Among 11 crystals of four elements, I looked for one with a minimum direct gap of 2.2 eV (within 0.2 eV), calculating candidates one by one with HSE06 in VASP 6.6.1. The geometries used here come from an earlier relaxation with r2SCAN. The candidates and their known mean atomic masses are as follows.

<table>
<tr><th>candidate</th><th>mean atomic mass (u)</th></tr>
<tr><td>LuScAs2O8 (I-4m2)</td><td>41.48</td></tr>
<tr><td>InPbAsSe (R3m)</td><td>118.98</td></tr>
<tr><td>BaSrCdP2 (Cmc2_1)</td><td>79.86</td></tr>
<tr><td>CsAlC2O6 (R-3)</td><td>27.99</td></tr>
<tr><td>GaInAu2S4 (I-42m)</td><td>88.34</td></tr>
<tr><td>Zn5CdSe2S4 (P3m1)</td><td>60.46</td></tr>
<tr><td>Sc4AlInN6 (C2/m)</td><td>33.81</td></tr>
<tr><td>MgCd2Se2S (P3m1)</td><td>73.19</td></tr>
<tr><td>La2MgTiO6 (P4/mmm)</td><td>44.60</td></tr>
<tr><td>BaZn2AsP (P4mm)</td><td>74.80</td></tr>
<tr><td>CaHfAl2O6 (R32)</td><td>36.85</td></tr>
</table>

The choice of the next candidate is guided by earlier results for crystals of four elements, in which a higher mean atomic mass mostly coincided with a smaller minimum direct gap.

The first candidate is BaSrCdP2, with a calculated minimum direct gap of 1.6 eV. That is too low, so the next candidate should have a lower mean atomic mass: MgCd2Se2S, at 73.19 u. It gave 1.8 eV. A linear estimate from the last two points places the target near a mean atomic mass of 59.85 u. The closest remaining candidate is Zn5CdSe2S4, at 60.46 u, which yielded 2.5 eV. I have to report that the search did not turn up the crystal. From the data collected so far, and following the selection rule, its mean atomic mass ought to lie between 60.46 u and 73.19 u. No candidate that has not yet been tried sits in that window. For reference, the closest result was 2.5 eV for Zn5CdSe2S4.